Target: lattice parameter a of 6.2118 Å for KBr (rock salt), within 0.0200 Å. Setting to vary: pressure. Calculations with PBE+D3(BJ) in ABINIT. We can compute at 0, 1, 2 and 4 GPa and at no other settings.

First calculation at 2 GPa gives 6.3523 Å.

4 GPa is next, because pressure usually shortens the lattice parameters and the value so far is too high. It gives 6.2092 Å. This meets the target of 6.2118 Å. Done after two runs.